### A search among crystals of space group C2 for a crystal with a given transverse speed of sound

We look for a crystal among 11 crystals of space group C2 whose transverse speed of sound is 3.12 km/s, to within 0.05 km/s. Each candidate is calculated separately with PET-MAD-S 1.6, using UPET.

The table below lists the volume per atom of each candidate, known from earlier calculations.

\begin{tabular}{lr}
\hline
candidate & volume per atom (Å³) \\
\hline
Cd4Ge3SnAs8 & 26.0 \\
Ga3In4As7 & 25.9 \\
TaNbN2 & 11.5 \\
Rb3NaH4 & 23.3 \\
Mg10InTl & 22.7 \\
Si5Sn7 & 28.4 \\
Mg10GaTl & 22.1 \\
ZnBeGe2As2P2 & 20.0 \\
Mg10AlTl & 22.1 \\
Cd2Si2AsP3 & 21.9 \\
Zn2Ga3InTe8 & 31.4 \\
\hline
\end{tabular}

The choice is guided by earlier results for crystals of space group C2. In those, crystals with a larger volume per atom mostly show a lower transverse speed of sound.

1. The first candidate is Mg10InTl. Its transverse speed of sound comes out as 2.31 km/s.
2. We are below the target and go to a smaller volume per atom: the calculation for TaNbN2, with a volume per atom of 11.5 Å³, yields 3.97 km/s.
3. That is too high, so a crystal with a larger volume per atom is next: ZnBeGe2As2P2, with a volume per atom of 20.0 Å³. It gives 3.32 km/s.
4. We are above the target and go to a larger volume per atom: the calculation for Cd2Si2AsP3, with a volume per atom of 21.9 Å³, yields 2.99 km/s.

After four runs, the search comes to an end without finding the crystal. With a target of 3.12 km/s, the results and the guiding rule narrow the volume per atom to the range from 20.0 Å³ to 21.9 Å³. None of the candidates not yet computed lies inside it. The result closest to the target was that of Cd2Si2AsP3, at 2.99 km/s.